**Selecting from crystals of space group Imm2 by mean nearest-neighbour distance**

For 9 crystals of space group Imm2, the question is which one has a mean nearest-neighbour distance of 2.64 Å, give or take 0.03 Å. The mean nearest-neighbour distance of each candidate is calculated in turn with PBE in CP2K. The mean atomic mass is already known for every candidate and is listed below.

```
candidate    mean atomic mass (u)
Si3GeSn2                       66
Al4GaIn2Sb7                    90
NbSi4SnC4                      37
Ge2N2O                         38
Ti2Mo2CN3                      43
In3SbAs2                      103
Al2Ga3Sb4As                    83
In3As2P                        88
Sc2GeTe2S2                     69
```

Earlier results for crystals of space group Imm2 show that those with a higher mean atomic mass mostly have a larger mean nearest-neighbour distance. This guides the choice of candidates.

A first calculation for In3SbAs2 yields a mean nearest-neighbour distance of 2.72 Å. That is too high, so a crystal with a lower mean atomic mass comes next: Al4GaIn2Sb7, with 90 u. It gives 2.72 Å. Since the value is above the target, a candidate with a lower mean atomic mass is chosen: Al2Ga3Sb4As, at 83 u. Its result is 2.65 Å. With this result, the search has found its crystal.